## Volume per atom of Si3Ge8Sn3 (Cm) as a function of strain along [001] under uniaxial stress

I wanted to know at which strain along [001] under uniaxial stress the volume per atom of Si3Ge8Sn3 (Cm) reaches 25.55 Å³, within 0.01 Å³. I answered this with calculations using PBE in GPAW. Only the settings 0, +0.75, +1.5 and +2.25 % are open to calculation here.

At +2.25 %, the first run gives 25.74 Å³. So far the value is too high. Since stretching a crystal usually gives it more volume, I moved to +0.75 %, which gives 25.56 Å³. With this result the search is finished, after two runs in total.